# Matching a target formation energy within crystals of space group R3m that contain sulfur

The task is to find, among 8 crystals of space group R3m that contain sulfur, one with a formation energy of −0.9335 eV/atom, to within 0.0500 eV/atom. Each candidate needs its own PET-MAD-S 1.6 calculation in UPET 0.3.1. For each candidate you already know the mean atomic mass, as listed here.

| candidate | mean atomic mass (u) |
|---|---|
| Tl4TeC2S | 125.15 |
| MgZn4SeS4 | 49.30 |
| Hg5Te4S | 154.54 |
| MgZn3CdS5 | 49.32 |
| Mg5Se2S3 | 37.56 |
| CaZnSeS | 54.12 |
| Zn4CdSe2S3 | 62.81 |
| NbRe3Te4S4 | 107.51 |

We pick candidates with a simple rule that holds for crystals of space group R3m that contain sulfur: a higher mean atomic mass usually comes with a higher formation energy. You start with Tl4TeC2S, which gives 0.7229 eV/atom. That is too high, so the next candidate has a lower mean atomic mass: Mg5Se2S3, with 37.56 u. It gives −1.5859 eV/atom. From a linear estimate, the target sits at a mean atomic mass of about 62.31 u. Zn4CdSe2S3, with 62.81 u, is the nearest candidate left and gives −0.9026 eV/atom. That matches the target of −0.9335 eV/atom, and the search ends after three runs.